The task is to find the strain along [100] under uniaxial stress that gives Hf5NbN6 (C2/m) a uniaxial stress of 8.1 GPa, to within 0.9 GPa. The runs use PBEsol in VASP. Calculations are available only at the following settings: -2, -1, +1 and +2 %.

Starting at -1 %, the run gives -4.4 GPa. So far the result is too low. It is known that more stretching needs more tensile stress. The search therefore continues with +2 % and obtains 8.2 GPa. The search is complete, since the result now meets the target of 8.1 GPa within the tolerance. It used two runs.